**Searching crystals of space group F-43m for a target formation energy**

Target: a formation energy of -2.85 eV/atom, within 0.10 eV/atom, from a pool of 12 crystals of space group F-43m. Each run covers one candidate, using vdW-DF-cx in SIESTA. Below, each candidate is listed with its volume per atom from earlier calculations.

```
candidate   volume per atom (Å³)
Zn4SiSnO8                 10.840
Sc4ZnCdO8                 12.474
TiAl2Ru                   14.398
LiZrAlPd                  15.906
BaSrHfTiO6                13.184
Mg4SiSnO8                 10.732
Li2InPt                   16.125
Li2InPd                   16.288
Li2InNi                   14.891
LaMgTlMoO6                12.585
LiTiAlPd                  14.383
HfAl2Ru                   15.707
```

Earlier results for crystals of space group F-43m show that those with a larger volume per atom mostly have a higher formation energy. This guides the choice of candidates.

1. First up is HfAl2Ru: -0.48 eV/atom.
2. The value lies above the target. Next is Sc4ZnCdO8, whose volume per atom of 12.474 Å³ is smaller, and it gives -3.14 eV/atom.
3. A linear estimate based on the last two results gives a volume per atom of about 12.826 Å³. Of the remaining crystals, LaMgTlMoO6 is closest at 12.585 Å³, and its result is -2.59 eV/atom.

In short, no crystal was found for the target of -2.85 eV/atom after three runs. Judging by the results and the search rule, the volume per atom should lie between 12.474 Å³ and 12.585 Å³, and no candidate left untried lies there. The closest so far is LaMgTlMoO6's -2.59 eV/atom.